# Identifying a crystal with a specified mean nearest-neighbour distance among crystals that contain tin

Among 15 crystals that contain tin, we searched for one with a mean nearest-neighbour distance of 2.6246 Å to within 0.0300 Å. Each candidate was calculated in turn with r2SCAN+D3(BJ) as implemented in the unnamed plane-wave code. Each candidate is listed below with its known mean atomic mass.

| candidate | structure | mean atomic mass (u) |
|---|---|---|
| MgSn2O3 | Cmme | 51.62 |
| LiZnAuSn | F-43m | 97.00 |
| CdSnO2 | P4mm | 65.78 |
| BaSnSO2 | P4/mmm | 64.02 |
| SnSe2 | CdI2 type | 92.22 |
| TiSn2Se2S4 | C2/m | 63.50 |
| SnTe2 | P4_2/nmc | 124.64 |
| BeSnP2 | I-42d | 47.42 |
| Sn2O3 | C2/m | 57.08 |
| Ag2SnSeS2 | Cmc2_1 | 79.59 |
| Li2SnF6 | P-31m | 27.40 |
| Sn4Se5S3 | Cm | 80.49 |
| SnAs2H22C16Br6F2 | P-1 | 20.41 |
| Mg2SnS3 | P-3m1 | 43.92 |
| MgSn5O6 | Pmm2 | 59.49 |

Among crystals that contain tin, a higher mean atomic mass mostly goes with a larger mean nearest-neighbour distance, according to earlier results. We use this to guide the search.

1. We started with Sn2O3, which gave 2.0717 Å.
2. To raise the result, the next candidate needed a higher mean atomic mass. LiZnAuSn, with 97.00 u, gave 2.8075 Å.
3. A linear estimate based on the last two results points to a mean atomic mass of about 87.08 u. The next candidate was therefore SnSe2, at 92.22 u, which gave 2.7115 Å.
4. The last result exceeded the target. We therefore moved to a lower mean atomic mass and calculated Sn4Se5S3 (80.49 u), obtaining 2.6353 Å.

It is therefore the crystal that was looked for. The search required four runs.